**Picking a crystal from crystals of space group Pmn2_1 by its formation energy**

Using PBE+U in VASP, we calculate the formation energy of 9 crystals of space group Pmn2_1 one by one until a value of −0.665 eV/atom, within 0.050 eV/atom, turns up.

From earlier calculations, the volume per atom of each candidate is already known:

```
candidate   volume per atom (Å³)
NaVB2O6                     13.6
CrAg5O4                     15.6
CsTaCr3O9                   13.2
VTl5O4                      25.8
RbTaCr3O9                   12.9
SrCo2Ge2O7                  14.7
NaYMn2O6                    10.6
KTaCr3O9                    12.8
V2MnO3F3                    11.8
```

For crystals of space group Pmn2_1, earlier results show that the formation energy is mostly higher where the volume per atom is larger. We let this guide the search.

Candidate one: NaVB2O6. Result: −2.579 eV/atom. That's too low, so next is a crystal with a larger volume per atom: CrAg5O4, at 15.6 Å³. It gives −0.662 eV/atom. This is the crystal we were looking for, so the search ends here.